Setting the volume per atom of MnBe2 (P6_3/mmc) by biaxial strain in the (0001) plane

The aim is to find the biaxial strain in the (0001) plane at which MnBe2 (P6_3/mmc) has a volume per atom of 8.41 Å³ to within 0.02 Å³, using PBE in VASP 6.6.1. Only -0.8, 0, +0.8 and +1.6 % can be used as settings for the runs.

We started at 0 %, which gives 8.35 Å³. So far the result is too low, and stretching a crystal usually gives it more volume. That points to +0.8 %, which gives 8.45 Å³. Neither 0 % nor +0.8 % gets within the tolerance of the target, although 8.41 Å³ lies between their results and the two settings are neighbours. The nearer is +0.8 %, giving 8.45 Å³. Interpolating linearly gives about +0.48 %.